At which share of Te replaced by S does the density of states near the Fermi level of NbTe2 (CdI2 type) reach 0.52 states/eV per atom, within 0.01 states/eV per atom? We answer this with calculations using rev-vdW-DF2 in VASP 6.6.1. Only the settings 0, 50, 87.5 and 100 % can be used for the runs, so we have to pick from this list.

The calculation at 87.5 % comes first and gives 0.54 states/eV per atom. That is too high, and one run alone does not tell us which way to go, so we make a second run at 100 %. It gives 0.52 states/eV per atom. This falls within the tolerance, so the search is finished.